## Among films that contain nitrogen, a crystal with the right ionisation energy

Which of 15 films that contain nitrogen has an ionisation energy of 4.56 eV, within 0.10 eV? To find out, the ionisation energy is calculated with LDA in SIESTA, one candidate at a time. Each candidate's band gap has been calculated before, and those values are collected below.

```
candidate          crystal structure                    film  band gap (eV)
Sc2AlN3(001)                    Cmcm                   6.5 Å            0.6
TaNO(001)                     P2_1/c                   7.6 Å            1.7
ScInN2(11-20)                   P3m1                   5.3 Å            0.9
ZnSnN2(11-20)                    R3m                   3.4 Å            1.2
InAlN2(110)                    I-42d                   4.9 Å            0.8
AlGaAsN(11-20)                  P3m1                   3.5 Å            2.1
ScN(11-20)                  P6_3/mmc                   9.2 Å            0.7
AlInSbN(11-20)                   R3m                   3.8 Å            1.6
InN(110)                 zinc blende                   5.3 Å            0.6
Sc2Ga3N5(110)                      –  8 Å, Sc at the surface            0.6
ZrSiN2F2(010)                      –   7 Å, F at the surface            2.7
Si3N4(0001)                   P6_3/m                   5.8 Å            2.3
Zr3Si3H2N6F4(010)                  –   7 Å, H at the surface            2.5
Al4PN3(11-20)                   P3m1                   8.2 Å            1.0
In3As2N(11-20)                  P3m1                   4.0 Å            1.6
```

Past results for films that contain nitrogen suggest that a larger band gap mostly comes with a higher ionisation energy. The search leans on that tendency when picking candidates. The first candidate is ZrSiN2F2(010), and its ionisation energy comes out at 6.07 eV. The value lies above the target. A smaller band gap is needed, and TaNO(001), with 1.7 eV, gives 7.09 eV. With TaNO(001), the value went the wrong way, which shows that the band gap is not the only thing that matters. Even so, the search carries on. Being too high, the result points towards a smaller band gap, so Sc2AlN3(001) is tried next. Its band gap is 0.6 eV, and it yields 3.71 eV. A linear estimate places the target at a band gap of around 0.9 eV, so the next candidate is ScInN2(11-20), whose band gap is 0.9 eV. It gives 4.55 eV. This result is close enough to the target of 4.56 eV, which makes this crystal the one sought.